This search covers 10 crystals of four elements. The aim is an effective electron mass of 0.12 mₑ, with a tolerance of 0.02 mₑ, and the effective electron mass is computed with LDA in Quantum ESPRESSO for one candidate at a time.

For each candidate, the minimum direct gap is known from previous calculations, as listed below.

| candidate | structure | minimum direct gap (eV) |
|---|---|---|
| YScGaN3 | Imm2 | 1.507 |
| Al4InSbAs4 | Imm2 | 0.865 |
| Be3HgSe2S2 | Pmm2 | 1.478 |
| SrCaHf2O6 | P4/mmm | 3.802 |
| ScAlGa2N4 | Cmmm | 0.520 |
| Al2Ga2In3P7 | R3m | 0.888 |
| Li2TaSbO6 | R3 | 3.617 |
| B3SbAsP | Imm2 | 0.508 |
| Al2In3AsP4 | R3m | 0.756 |
| VCd2AsO7 | C2/m | 2.854 |

For crystals of four elements, previous results suggest that the minimum direct gap and the effective electron mass tend to rise together: a larger minimum direct gap mostly means a larger effective electron mass. The search makes use of this.

Our first calculation was for YScGaN3. Its effective electron mass is 0.34 mₑ.

The result is above the target, which points to a crystal with a smaller minimum direct gap. Next is Al2Ga2In3P7 (0.888 eV), giving 0.12 mₑ.

This crystal is the one we were looking for, so the search stops here.